## Search for a chosen electron affinity among single layers that contain selenium

Which of 13 single layers that contain selenium has an electron affinity of 4.32 eV, within 0.04 eV? The electron affinity is calculated for one candidate at a time, with rVV10 in the unnamed code.

Earlier calculations provide the band gap of all candidates. They are collected in the table below.

```
candidate   band gap (eV)
Al2Se5                1.4
GeSnSb4Se8            0.4
SbSe2                 1.0
MgPSe3                1.9
Hf2TiSe4S2            0.2
Sc2TeSe2              1.1
GaAsP2Se6             0.9
MoSe2                 1.4
PtSe2                 1.2
AsSe2                 1.4
WMoSe4                1.4
GaSe                  1.6
HfSe2                 0.6
```

Among single layers that contain selenium, a larger band gap mostly goes with a smaller electron affinity, according to earlier results. The search made use of this.

GeSnSb4Se8 is calculated first. Its electron affinity comes out as 5.04 eV. The value is too high. The search moves to a larger band gap. Sc2TeSe2, with 1.1 eV, gives 4.71 eV. A linear estimate from the last two results gives a band gap of about 1.9 eV. The closest remaining crystal is MgPSe3, at 1.9 eV. Its result is 4.11 eV. The last two results define a straight line. It reaches the target near a band gap of 1.6 eV. GaSe, with 1.6 eV, is closest. It yields 4.30 eV. The crystal meets the condition. The search took four runs.